## The density of states near the Fermi level of Al2Ni (P-3m1) and the share of Ni replaced by Co needed to hit the target

My goal was a density of states near the Fermi level of 0.61 states/eV per atom for Al2Ni (P-3m1), within 0.01 states/eV per atom, by adjusting the share of Ni replaced by Co. I did the calculations in SIESTA 5.4.2 at the AM05 level. The structures themselves come from an earlier relaxation with PBEsol. Runs are possible only at 0, 33.3, 66.7 and 100 %.

At 33.3 %, the first result was 0.58 states/eV per atom. The result fell short of the target. I needed a second point to find the direction, so I tried 100 %. That gave 0.67 states/eV per atom.

From a linear estimate based on the last two results, the target should lie near 56 %. I ran the closest available setting, 66.7 %, and got 0.61 states/eV per atom. Close enough to the target, so I stopped here.

For reference, this table lists every run from above in the order it was made.

| share replaced (%) | DOS within 0.4 eV of the Fermi level (states/eV per atom) |
|---|---|
| 33.3 | 0.58 |
| 100 | 0.67 |
| 66.7 | 0.61 |